Which of these 14 crystals that contain sulfur has a band gap of 1.0 eV, give or take 0.1 eV? We work through them one by one with HSE06 runs in VASP. The crystal structures were relaxed beforehand with r2SCAN.

For guidance, the mean atomic mass of each candidate, already known:

```
candidate,structure,mean atomic mass (u)
BaTiS3,cubic perovskite,56.3
Sc4Cu4Se7S,Imm2,63.7
GaCd2AgSeS3,Cm,72.2
CdAgAsS3,Cc,65.2
ZnCu2SiSeS3,Cm,49.5
Zr2Ti2SeS7,Cm,48.5
Hg3TeS2,I-4m2,132.2
Ta2S5,C2/c,74.6
Sn6Te2SeS3,C2/m,95.2
Zn2SeS,I-42d,60.4
Zn2AlAgSeS3,Cm,55.1
Cu3SbS4,Pmm2,55.1
PtS,wurtzite,113.6
Pt4Se3S,Pm-3m,131.2
```

The choice is guided by earlier results for crystals that contain sulfur, where a higher mean atomic mass mostly came with a smaller band gap. The first run is Pt4Se3S, giving 0.0 eV. That falls short. Trying a lower mean atomic mass with PtS (113.6 u) gives 0.0 eV. Below target. Next is Sn6Te2SeS3, with a lower mean atomic mass (95.2 u). Result: 0.0 eV. Too low, so we chose GaCd2AgSeS3, with a lower mean atomic mass of 72.2 u. It gives 1.9 eV. Linear estimate: a mean atomic mass of about 83.1 u. The nearest remaining candidate is Ta2S5 at 74.6 u, which gives 1.0 eV. So this crystal is the one the search was after. Done after five runs.